My question here is simple: what thickness of a hydrogen-capped film with (110) faces brings the ionisation energy of SiGe (zinc blende) to 5.15 eV, give or take 0.03 eV? To find out, I ran r2SCAN calculations in VASP. The atomic positions and cells had been relaxed with PBEsol before I ran these calculations. Only the following settings could be computed: 3.9, 5.9, 7.8 and 9.8 Å.

I began with 5.9 Å, which gives 4.87 eV. That is too low, and one run does not tell me which way to go, so I tried 9.8 Å next. It gives 4.67 eV. That step went the wrong way, so I tried 3.9 Å, on the other side. It gives 5.17 eV. That is close enough to the target of 5.15 eV, so the search ends after three runs.